**Tuning the volume per atom of TiAl (WC type) by biaxial strain in the (0001) plane**

The aim of this search is to find the biaxial strain in the (0001) plane at which the volume per atom of TiAl (WC type) reaches 16.680 Å³, within 0.040 Å³. Each setting is checked by a calculation with PBE in ABINIT 10.8.3. No runs can be made between the listed settings, which are -3, -2, -1 and 0 %.

The first run, at -2 %, gives 16.220 Å³. The value obtained so far is too low. Because stretching a crystal usually gives it more volume, the search moves to -1 %, which gives 16.463 Å³. From the last two points, a linear estimate places the target at roughly -0.1 %. The run at 0 %, the closest setting on offer, returns 16.698 Å³. The value is close enough to the target, and the workflow ends the search at this point.